### Searching crystals of space group C2 for a specified band gap

This search looks for a crystal with a band gap of 1.50 eV, within 0.20 eV, among 12 crystals of space group C2. Each candidate is calculated separately with r2SCAN as implemented in GPAW. The formation energy of each candidate is known from earlier calculations and is listed below.

| candidate | formation energy (eV/atom) |
|---|---|
| LuYTa2O8 | −3.54 |
| Mg3Zn3In4N8 | −0.14 |
| ZrHf5O2 | −1.48 |
| Zr3Si3N8 | −1.32 |
| Cs3RbGa4S8 | −1.26 |
| Al2B4P3N3 | −0.26 |
| YScSi2O7 | −3.44 |
| TiVSi2Ge2 | −0.33 |
| Mg2Cd2HgSe5 | −0.94 |
| TiTaSi2Ge2 | −0.37 |
| TiNbSi2Ge2 | −0.43 |
| LaYTa2O8 | −3.52 |

The selection relies on a trend seen in earlier results for crystals of space group C2: a higher formation energy mostly accompanies a smaller band gap. The first candidate is TiVSi2Ge2, with a calculated band gap of 0.00 eV. Since the value falls short of the target, the search moves to a lower formation energy and takes Zr3Si3N8 (−1.32 eV/atom). Its result is 1.94 eV. From the last two results, a linear estimate locates the target at a formation energy of about −1.10 eV/atom. Cs3RbGa4S8, at −1.26 eV/atom, is the closest candidate left and gives 3.70 eV. The result for Cs3RbGa4S8 moved away from the target, contrary to the rule of thumb, so the formation energy alone does not determine the outcome. The search continues. As the result lies above the target, TiTaSi2Ge2 is chosen next for its higher formation energy of −0.37 eV/atom. It yields 0.00 eV. The last two results, taken on a straight line, reach the target at a formation energy of approximately −0.73 eV/atom. The candidate closest to this value is Mg2Cd2HgSe5 (−0.94 eV/atom), for which the result is 1.50 eV. With this result the target of 1.50 eV is met within the tolerance, and the search among the crystals ends here.